At what share of K replaced by Rb does the maximum zone-centre vibration frequency of KBr (rock salt) reach 111 cm⁻¹, within 2 cm⁻¹? Calculations with PET-OMAD-S in UPET answer this. The choice of setting is limited to 0, 25, 50, 75 and 100 %.

The first setting tried is 0 %. It yields 117 cm⁻¹.

The result is too high, and the first run sat at the edge of the range. So only one direction is left. Running 25 % gives 110 cm⁻¹. The target is 111 cm⁻¹, and this result lies within the tolerance. We stop here.